Search over biaxial strain in the (001) plane for a target in-plane stress of GeSnO4 (Cmmm)

At which biaxial strain in the (001) plane does the in-plane stress of GeSnO4 (Cmmm) come to 5.038 GPa, within 0.900 GPa? Runs with rigid-ion Morse in LAMMPS were made to find out. Only the settings -2, -1, +1 and +2 % were available for the runs.

The search began at -2 %, which gave -10.237 GPa. Because more stretching needs more tensile stress and the value so far was too low, the setting -1 % was tried next. It gave -4.949 GPa.

A straight line through the last two runs reached the target at about +0.9 %. The nearest setting available, +1 %, gave 4.556 GPa. That met the target of 5.038 GPa within the tolerance, so the search stopped.